Suppose a minimum direct gap of 1.30 eV is required, within 0.09 eV. Which of 12 crystals of space group P-4m2 provides it? We calculate candidates one at a time, using VASP with r2SCAN. These values were computed on structures relaxed beforehand with PBEsol. We start from the mean atomic mass, which is known for all candidates:

| candidate | mean atomic mass (u) |
|---|---|
| Ga3InN4 | 48 |
| NbAlO4 | 31 |
| Cs2Ge2I3Cl3 | 90 |
| GaBAs2 | 58 |
| NbGaO4 | 38 |
| HfSn3O8 | 55 |
| HfTiS4 | 59 |
| Li4Ti2SiPbO10 | 29 |
| ZrHf2TiO8 | 52 |
| HgCdTe2 | 142 |
| YScN2 | 40 |
| AlIn5As6 | 88 |

For crystals of space group P-4m2, a higher mean atomic mass mostly goes with a smaller minimum direct gap, as earlier results show. We use this to choose.

The first candidate is HgCdTe2, whose minimum direct gap comes out as 0.34 eV. To bring the value up, the next candidate has a lower mean atomic mass: Cs2Ge2I3Cl3 (90 u). It returns 0.51 eV. Too low, then. Next is GaBAs2, whose mean atomic mass of 58 u is lower, and it yields 0.92 eV. As the value falls short of the target, the next candidate should have a lower mean atomic mass. This is Ga3InN4, at 48 u, which gives 1.26 eV. Here we have found the crystal in question, and no further run is needed.